Out of 9 crystals of three elements, the goal is one with a band gap of 3.2 eV, within 0.2 eV. Candidates are calculated one after another with DSH in VASP. Before these calculations, the structures had been relaxed with a different method, HSE06. The mean atomic mass of each candidate, known in advance, is listed here.

```
candidate  structure  mean atomic mass (u)
BaSiF6          R-3m                  34.9
InBN2            R3m                  38.4
CaHF           P-43m                  20.0
ZrPb2O4       I4/mmm                  81.4
CaHF          P4_222                  20.0
GaAgO2          R-3m                  52.4
InAlSb2         P3m1                  96.3
LaAlO3          R-3c                  42.8
Ga3PN2        Cmc2_1                  44.7
```

Looking at earlier results for crystals of three elements, the ones with a higher mean atomic mass mostly show a smaller band gap, so the mean atomic mass serves as a guide in the choice. The calculation for CaHF (P4_222), the first candidate, gives 6.2 eV. We are above the target, so I chose LaAlO3, which has a higher mean atomic mass (42.8 u). The calculation gives 6.5 eV. That goes against the rule of thumb: LaAlO3 is further from the target, so the mean atomic mass alone doesn't decide it. To bring the value down, the next candidate needs a higher mean atomic mass. That is GaAgO2, with 52.4 u, which gives 2.5 eV. Drawing a straight line through the last two points, the target sits near a mean atomic mass of 50.7 u. The closest remaining crystal is Ga3PN2, at 44.7 u, which gives 3.1 eV. So this crystal is the one, found after four runs.